**Selecting from crystals of space group C2/m by linear thermal expansion coefficient at 300 K**

The task is to find, among 11 crystals of space group C2/m, one whose linear thermal expansion coefficient at 300 K equals 7.9 ×10⁻⁶/K within 0.6 ×10⁻⁶/K. Calculations with PBEsol in VASP 6.6.1 are done one candidate at a time. For each candidate, the bulk modulus has already been calculated. We collect these values here.

| candidate | bulk modulus (GPa) |
|---|---|
| BaSrMg4Sb4 | 40.13 |
| Na3ScIn2S6 | 52.31 |
| Ca2MgC3N6 | 82.78 |
| TaP2 | 176.88 |
| TlBiTeSe | 38.25 |
| Na2LiY3S6 | 49.26 |
| TiO2 | 194.32 |
| Al2InCu3O6 | 163.53 |
| K3LaY2Te6 | 28.86 |
| BaMg2BiAs | 41.17 |
| BaSrCd4As4 | 52.41 |

For crystals of space group C2/m, earlier results indicate that the bulk modulus and the linear thermal expansion coefficient at 300 K tend to move in opposite directions. This informs which candidate to try.

A first calculation, for Na2LiY3S6, gives a linear thermal expansion coefficient at 300 K of 21.4 ×10⁻⁶/K.

This is too high. The next candidate should have a higher bulk modulus. We take TaP2, with a bulk modulus of 176.88 GPa. It gives 5.0 ×10⁻⁶/K.

A straight line through the two latest results suggests a bulk modulus of about 154.31 GPa. Since Al2InCu3O6 lies nearest, at 163.53 GPa, it is calculated next. The value is 5.6 ×10⁻⁶/K.

This is too low. The next candidate should have a lower bulk modulus. We take Ca2MgC3N6, with a bulk modulus of 82.78 GPa. It gives 10.1 ×10⁻⁶/K.

The search ends here without a match. The results so far, together with the rule that guided the search, place the wanted crystal at a bulk modulus between 82.78 GPa and 163.53 GPa. None of the untried candidates lies in that range. The closest result was that of Ca2MgC3N6, at 10.1 ×10⁻⁶/K.